Candidates come from a set of 12 crystals of space group Imm2 that contain antimony, and PET-MAD-S 1.6+D3(BJ) calculations in UPET 0.3.1 give the formation energy of each in turn until one reaches -0.2189 eV/atom, within 0.0100 eV/atom.

For all candidates, the mean atomic mass is available beforehand, as listed below.

| candidate | mean atomic mass (u) |
|---|---|
| Ga3Sb2As | 87.9 |
| TaNbSb2 | 129.3 |
| Al3SbAsP | 51.4 |
| Ga2InSb3 | 103.3 |
| Al3SbAs2 | 58.8 |
| Ga3SbAsP | 72.8 |
| AlGaInSb3 | 96.1 |
| Al2Ga3Sb3As2 | 77.8 |
| In3Sb2As | 110.5 |
| Al4BSb5 | 72.8 |
| AlGaIn6Sb6P2 | 98.6 |
| Al4GaSb5 | 78.6 |

The choice follows a trend in earlier results for crystals of space group Imm2 that contain antimony: where the mean atomic mass is higher, the formation energy is mostly higher as well.

We start with Al3SbAsP, which gives -0.4614 eV/atom. To bring the result up toward the target, we choose a higher mean atomic mass: AlGaIn6Sb6P2 with 98.6 u, giving -0.2224 eV/atom. This meets the target of -0.2189 eV/atom, and the search stops after two runs.